Choice of biaxial strain in its plane for a set film height of ZrHf2S6 (single layer)

The question is at which biaxial strain in its plane the film height of ZrHf2S6 (single layer) reaches 2.93 Å, within 0.01 Å. Calculations with PET-OMat-S in UPET 0.3.1 answer it. Only the settings -2, -1, 0, +1 and +2 % are available for runs.

The first run, at 0 %, gives 2.90 Å.

The target is higher. With one run only, the way to go is unclear. The next run is at -1 %. It gives 2.93 Å. This is close enough to the target. No further runs are needed.